**Which of the films that contain zinc has the wanted ionisation energy**

Among 11 films that contain zinc, we search for an ionisation energy of 5.473 eV, with a tolerance of 0.070 eV. The ionisation energy is calculated for one candidate after another, with r2SCAN in the unnamed plane-wave code. The relaxation of the structures was done beforehand, with PBEsol.

We already have the band gap for each candidate from earlier calculations. Here they are.

| candidate | crystal structure | film | band gap (eV) |
|---|---|---|---|
| ZnHgSeS(11-20) | R3m | 8.1 Å | 1.6 |
| MgZn2CdS4(11-20) | P3m1 | 9.8 Å | 2.8 |
| ZnGeO3(11-20) | R-3 | 5.0 Å | 2.6 |
| ZnGa2S4(101) | I-42m | 4.6 Å | 2.5 |
| Zn5Te2S3(100) | C2 | 17.8 Å | 1.6 |
| Zn4Se3S(11-20) | R3m | 3.9 Å | 3.0 |
| Mg3ZnO4(11-20) | R-3m | 6.0 Å | 2.0 |
| Zn5TeSe2S2(010) | Imm2 | 8.0 Å | 2.0 |
| MgZn4Se4S(11-20) | R3m | 8.0 Å | 2.7 |
| SrZn2Sb2(11-20) | P-3m1 | 9.0 Å | 1.0 |
| ZnHgTeSe(11-20) | R3m | 6.5 Å | 1.3 |

I used a trend from earlier results for films that contain zinc. In these, a larger band gap mostly comes with a higher ionisation energy.

We start with ZnGeO3(11-20). The result is 7.371 eV. This is too high. So we pick a crystal with a smaller band gap: ZnHgTeSe(11-20), with 1.3 eV. It gives 5.478 eV. The value is close enough to 5.473 eV. This crystal is the answer.